### Finding a crystal with a given longitudinal speed of sound among crystals of space group I-4m2

Here it is shown how one of 14 crystals of space group I-4m2 can be found with a longitudinal speed of sound within 0.20 km/s of 6.29 km/s. Each calculation is made with PBEsol in VASP and covers a single candidate. For all candidates, the mean atomic mass is known in advance. It is given in the table below.

```
candidate   mean atomic mass (u)
TiSiO4                        23
KMnCuS2                       44
Mg3Hg2Te5                    111
Zn2BeSe3                      63
LaNbSiGeO8                    38
TiPtRuSi2                     80
Cd3Se2S                       88
Al8Sb4As3P                    60
AlGa4P5                       46
ZnHg2S3                       94
Al2InN3                       35
CsGaF4                        46
AlB2SbP2                      39
Ga5SbAs2P2                    68
```

Among crystals of space group I-4m2, a higher mean atomic mass has mostly been found together with a lower longitudinal speed of sound in earlier results. The search is guided by this rule.

1. First, Cd3Se2S is calculated, and a value of 3.77 km/s is found.
2. This result is too low, so a crystal with a lower mean atomic mass is chosen next: Al8Sb4As3P, whose mean atomic mass is 60 u. It gives 5.28 km/s.
3. A linear estimate from the last two results gives a mean atomic mass of about 41 u for the target. Among those left, AlB2SbP2 is nearest with 39 u. It gives 7.38 km/s.
4. The value is too high. The next candidate is therefore AlGa4P5, whose mean atomic mass of 46 u is higher, and 6.37 km/s is found for it.

The crystal that was sought has thus been found.